Among 15 crystals that contain caesium, the search looks for a band gap of 3.011 eV, within 0.200 eV. Each candidate is calculated in turn with PBEsol in VASP 6.6.1.

The table lists the formation energy of every candidate, taken from earlier calculations.

| candidate | structure | formation energy (eV/atom) |
|---|---|---|
| CsLiNb2O6 | P4/mmm | -2.444 |
| CsTiCl3 | cubic perovskite | -1.687 |
| CsYBr2Cl2 | R3m | -2.075 |
| Cs2TeI3Cl3 | R3m | -1.186 |
| CsPbCl3 | Amm2 | -1.555 |
| CsLaMoO5 | P4/nmm | -2.646 |
| CsK2P | Heusler | -0.185 |
| Cs2CuPbBr6 | Fm-3m | -1.236 |
| Cs2NbW2SbO12 | C2/m | -2.272 |
| Cs2NaTaS4 | Fddd | -1.230 |
| Cs2CaV4O12 | P4/mmm | -2.547 |
| Cs3BrCl2 | Immm | -1.971 |
| CsRb3Na2O6 | Pmm2 | -1.033 |
| Cs3As2Cl9 | P-3m1 | -1.391 |
| Cs2SnBr3Cl3 | R3m | -1.501 |

The choice is guided by earlier results for crystals that contain caesium: where the formation energy is higher, the band gap is mostly smaller. CsLiNb2O6 is run first and yields 1.394 eV. That is too low, so a crystal with a lower formation energy is next: CsLaMoO5, at -2.646 eV/atom. It gives 3.063 eV. This crystal is the one looked for, found after two runs.